Target: a lattice parameter b of 5.20 Å for MgZnSi2N4 (Pc), to within 0.01 Å, by varying the pressure. Calculations were done with r2SCAN+rVV10 in the unnamed code. Only 0, 5, 10 and 20 GPa can be used as settings for the runs.

The first run, at 10 GPa, gives 5.16 Å. At this stage the value is too low. Given that pressure usually shortens the lattice parameters, the next setting is 0 GPa, at 5.24 Å.

Drawing a straight line through the last two results suggests about 5.0 GPa. The nearest setting we can use is 5 GPa, giving 5.20 Å. That meets the tolerance, and the search finishes after three runs.